Target: a volume per atom of 11.87 Å³, within 0.60 Å³, for one of 13 crystals of space group I2_12_12_1. Calculations are done one at a time with GFN1-xTB in tblite 0.8.0. Candidates with their known mean atomic mass:

| candidate | mean atomic mass (u) |
|---|---|
| Si3Ge4Sn | 62 |
| AlGaAsP | 51 |
| In4AsP3 | 78 |
| GeSn | 96 |
| SiGe2SnC4 | 43 |
| Al4AsP3 | 34 |
| AlIn3P4 | 62 |
| SiGe2Sn | 73 |
| In4As3P | 89 |
| Al3InAs2P2 | 51 |
| SiC | 20 |
| AlGa3As2P2 | 56 |
| ScAlGa2P4 | 42 |

For crystals of space group I2_12_12_1, earlier results link a higher mean atomic mass with a larger volume per atom in most cases. Candidates are picked with this in mind. Starting with ScAlGa2P4, the volume per atom comes out at 21.49 Å³. The result is above target. Next comes SiC, whose mean atomic mass is lower at 20 u, and it gives 11.56 Å³. It meets the target of 11.87 Å³. This is the crystal sought.